Which pressure gives Al2CoAg (Heusler) the volume per atom we want?

The task is to find the pressure at which Al2CoAg (Heusler) has a volume per atom of 13.80 Å³, within 0.05 Å³. I use PET-OMat-S in UPET 0.3.1 for the calculations. I can only run the calculations at 0, 2.5, 5, 7.5 and 10 GPa, so the answer must be picked from these settings.

I start at 0 GPa and get 13.96 Å³. The value so far is too high. Since pressure lowers the volume per atom, I know which side to search on, and I try 5 GPa next. It gives 13.48 Å³. A straight line through the last two runs reaches the target at about 1.7 GPa. The nearest setting available is 2.5 GPa, and it gives 13.71 Å³. Neither 0 GPa nor 2.5 GPa gives a result within the tolerance, although they are neighbours and 13.80 Å³ lies between their results. There is no setting in between to try. The closest is 2.5 GPa, at 13.71 Å³, and a straight line between the two results suggests about 1.6 GPa.

I summarize the runs described so far in this table, keeping the order in which they were done.

```
pressure (GPa)  volume per atom (Å³)
0                              13.96
5                              13.48
2.5                            13.71
```